Given 12 films with (100) faces, we look for one whose minimum direct gap equals 1.0 eV within 0.1 eV, calculating candidates one by one with PBEsol in VASP. The mean nearest-neighbour distance of each candidate is known from earlier calculations and is listed below.

| candidate | crystal structure | film | mean nearest-neighbour distance (Å) |
|---|---|---|---|
| Sr2MgWO6(100) | I4/m | 8.3 Å | 1.99 |
| Ga2AsN(100) | Pmn2_1 | 7.1 Å | 2.04 |
| In2PN(100) | Pmn2_1 | 3.8 Å | 2.18 |
| Ga3SbAs2(100) | C2 | 12.4 Å | 2.47 |
| CdPb3Te4(100) | C2/m | 14.6 Å | 2.98 |
| Sr2HfTiO6(100) | I4/m | 8.4 Å | 2.04 |
| ZnSiO3(100) | C2/m | 5.9 Å | 1.81 |
| Cd5Se2S3(100) | I-4m2 | 6.3 Å | 2.51 |
| In3As2P(100) | I-4m2 | 4.3 Å | 2.54 |
| Hf2SeO3(100) | – | 10 Å, Se at the surface | 2.11 |
| TiO2(100) | C2/m | 11.7 Å | 1.84 |
| In2PBr(100) | Pmn2_1 | 6.2 Å | 2.70 |

Among films with (100) faces, a larger mean nearest-neighbour distance mostly goes with a smaller minimum direct gap, according to earlier results. The search uses this rule.

Start with In2PBr(100). The result is 0.3 eV. The result is below target, so a smaller mean nearest-neighbour distance is called for. Ga3SbAs2(100) has 2.47 Å and comes out at 0.7 eV. The line through the two most recent results reaches the target near a mean nearest-neighbour distance of 2.30 Å. We take In2PN(100) (2.18 Å) and obtain 1.7 eV. Result: no crystal found. The target was 1.0 eV, and by the guiding rule the mean nearest-neighbour distance of a suitable crystal should lie between 2.18 Å and 2.47 Å. None of the candidates not yet tried has mean nearest-neighbour distance in this interval. The nearest value obtained was 0.7 eV, for Ga3SbAs2(100).